We have 14 crystals of space group P1 and want one with a formation energy of -1.90 eV/atom, give or take 0.07 eV/atom. The formation energy is calculated with PBE, using VASP, for one crystal at a time. The following table gives the mean nearest-neighbour distance for each candidate, as obtained in earlier calculations.

```
candidate,mean nearest-neighbour distance (Å)
Ba4Sn3PbS8,2.768
Al4GaIn3N8,1.960
Ta6NbSbN8O8,1.952
Li2Ga2SiGe3O12,1.774
Si2GeSn3O12,1.754
Si2GeSn3S12,2.250
SiGe3C2S2O2,1.873
Al3Ga2InSb6,2.704
In4As2PN,2.414
Si2GeSn3Se12,2.410
Zn2CdSnO4,2.056
TlAgTeS,2.627
Al2GaInSb4,2.714
ZrZn4Si2GeN8,1.867
```

Earlier results for crystals of space group P1 suggest a trend: a larger mean nearest-neighbour distance usually comes with a higher formation energy. The choice of candidates follows this trend.

The search starts at Al3Ga2InSb6, and the formation energy we obtain is -0.14 eV/atom. Since we are above the target, we move to a smaller mean nearest-neighbour distance. The candidate is Si2GeSn3O12 (1.754 Å), and it gives -1.85 eV/atom. This result agrees with -1.90 eV/atom within the tolerance, and the search ends with this crystal after two runs.